I looked for a crystal among 10 crystals of three elements whose effective hole mass is 0.321 mₑ, allowing 0.040 mₑ either way, using mBJ in VASP on one candidate at a time. The geometries come from an earlier relaxation with LDA.

I list the minimum direct gap of each candidate here, as known from earlier calculations.

```
candidate  structure  minimum direct gap (eV)
Hg3SeS2         P3m1                     0.34
MgZn2Se3        Imm2                     3.29
MgZn2S3         Imm2                     4.26
Zn3Te2Se        P3m1                     1.98
Hf5SiN8          I-4                     2.61
Al5GaN6         P31m                     5.10
LiAlS2          R-3m                     4.08
Mg3Te2Se        P3m1                     3.13
MgZn4S5          R3m                     3.95
GeSnO3          Amm2                     4.14
```

Earlier results for crystals of three elements show that those with a larger minimum direct gap mostly have a larger effective hole mass. I use this to guide the choice.

I start with Hf5SiN8, which gives 6.364 mₑ. To bring the value down I go to a smaller minimum direct gap: Hg3SeS2 at 0.34 eV gives 0.147 mₑ. Too low, so I move to a larger minimum direct gap and pick Zn3Te2Se (1.98 eV). The result is 0.328 mₑ. This crystal meets the target within the tolerance, and I stopped after three runs.